## The band gap of Mg2AsBr (R3m) as a function of pressure

At which pressure does the band gap of Mg2AsBr (R3m) reach 1.045 eV, within 0.010 eV? This is answered here by calculations with HSE06@PBE in GPAW. The crystal structures had been relaxed with PBE before these calculations. For reference, the available settings are 0, 2, 4, 6 and 8 GPa, and no others.

A first run is made at 8 GPa. The result is 1.109 eV.

A value above the target at the outermost setting leaves settings on one side only. The next, 4 GPa, yields 0.958 eV.

A straight line through the last two runs reaches the target at about 6.3 GPa. The nearest available setting is 6 GPa, which gives 1.040 eV.

This lies within the tolerance, so the search ends after three runs.